This search concerns 9 films with (11-20) faces, of which one with an electron affinity within 0.10 eV of 2.83 eV is to be found. Each candidate is evaluated separately in GPAW with PBE0@PBE. The geometries were taken from an earlier relaxation with LDA. For each candidate, the band gap has been obtained in earlier calculations. These values are listed here.

```
candidate         crystal structure             film  band gap (eV)
NaAlSeS(11-20)                  R3m           16.2 Å            3.6
NaNbO3(11-20)                   R3c            5.4 Å            6.0
InAlN2(11-20)                  P3m1            8.2 Å            2.8
Si3Ge(11-20)                   P3m1  7.7 Å, H-capped            2.9
B3SbAsP(11-20)                 P3m1            6.8 Å            1.6
Cs2ICl(11-20)                  R-3m           10.0 Å            5.4
SnC(11-20)                 wurtzite  3.5 Å, H-capped            5.4
Mg3ZnO4(11-20)                 P3m1            4.8 Å            4.8
Mg2ZnCdO4(11-20)               P3m1            8.2 Å            3.9
```

For films with (11-20) faces, earlier results indicate that the electron affinity is mostly smaller where the band gap is larger. The candidates are chosen on this basis. A first calculation for InAlN2(11-20) gave an electron affinity of 3.61 eV. Since the value was above the target, Mg2ZnCdO4(11-20) was tried next, with a larger band gap of 3.9 eV. The result was 3.29 eV. As the last result is too high, Mg3ZnO4(11-20), with a larger band gap (4.8 eV), was calculated next and gave 2.30 eV. After three runs, the search was concluded. According to the guiding rule and the values computed so far, a suitable crystal would be expected to have a band gap in the range from 3.9 eV to 4.8 eV. None of the remaining candidates lies in this range. Of the crystals examined, Mg2ZnCdO4(11-20) came closest, with 3.29 eV.